**Selecting among crystals of space group P-4m2 that contain arsenic by band gap**

This section identifies which of 8 crystals of space group P-4m2 that contain arsenic reaches a band gap of 1.4 eV to within 0.1 eV. Each candidate is calculated in turn with HSE06@PBE in GPAW. Prior to these calculations, the structures were relaxed with PBEsol. The candidates and their known mean atomic mass are as follows.

```
candidate	mean atomic mass (u)
GaIn2As2P	80
Li2Zn2AsP	42
Ga3AsP2	58
B2SbAs	55
In6AsP5	77
Al4AsP3	34
AlGa7As8	70
Al6AsP5	33
```

Earlier results for crystals of space group P-4m2 that contain arsenic show that those with a higher mean atomic mass mostly have a smaller band gap. This guides the choice of candidates.

The first candidate is Al6AsP5, with a calculated band gap of 2.1 eV.

Being above the target, the result calls for a higher mean atomic mass. The next candidate, Ga3AsP2 at 58 u, gives 2.0 eV.

Since the result exceeds the target, the next candidate has a higher mean atomic mass. This is GaIn2As2P (80 u), which gives 0.8 eV.

A straight line through the last two results puts the target at a mean atomic mass of about 69 u. Of the remaining candidates, AlGa7As8 comes nearest (70 u), and it gives 1.4 eV.

This matches the target of 1.4 eV, so the search ends with this crystal.